## Finding the biaxial strain in the (001) plane that gives MnCoNiW (Fmmm) the volume per atom I want

To find the biaxial strain in the (001) plane at which MnCoNiW (Fmmm) has a volume per atom of 11.258 Å³ (within 0.020 Å³), I ran a series of PET-OMAD-S calculations with UPET 0.3.1. The choice is restricted to -1.5, -0.75, 0, +0.75 and +1.5 %, since those are the only settings at which runs can be made.

The first run, at −0.75 %, gives 11.376 Å³. Because stretching a crystal usually gives it more volume, a result that is too high points toward −1.5 %. Running that setting gives 11.270 Å³. That is within the tolerance of the target, so the search stops here.